Question: at which biaxial strain in the (0001) plane does the isotopically pure lattice thermal conductivity at 300 K of BP (wurtzite) reach 384.94 W/(m K), within 10.00 W/(m K)? The answer is obtained from PBEsol calculations in Quantum ESPRESSO 7.5. Calculations are available only at -1, 0, +1 and +2 %.

At +2 %, the calculation yields 349.72 W/(m K). The value from the first run, taken at the outermost setting, was too low. This left one side of the range open, and +1 % was tried next, with the result 408.57 W/(m K). No setting meets the tolerance. The neighbouring settings +1 % and +2 % bracket the target 384.94 W/(m K), but neither result is close enough. The closest is +1 %, with 408.57 W/(m K). Linear interpolation between the two results reaches the target at about +1.4 %.